Here we look for the biaxial strain in the (0001) plane at which the density of MnSnO3 (R-3) equals 6.248 g/cm³, within 0.020 g/cm³, based on PBEsol calculations in Quantum ESPRESSO. Runs are available only at the following settings: -3, -1.5, 0, +1.5 and +3 %.

A first run at 0 % yields 6.163 g/cm³. The value so far is too low. Since stretching a crystal usually lowers its density, the next setting to try is -3 %, and it gives 6.334 g/cm³. A linear estimate based on the last two runs suggests -1.5 %. Since -1.5 % is the nearest setting available, that is where the next run goes. It gives 6.246 g/cm³. That is within the tolerance, so the search ends here.

All runs from this section are collected below, in the order in which they were made.

| strain (%) | density (g/cm³) |
|---|---|
| 0 | 6.163 |
| -3 | 6.334 |
| -1.5 | 6.246 |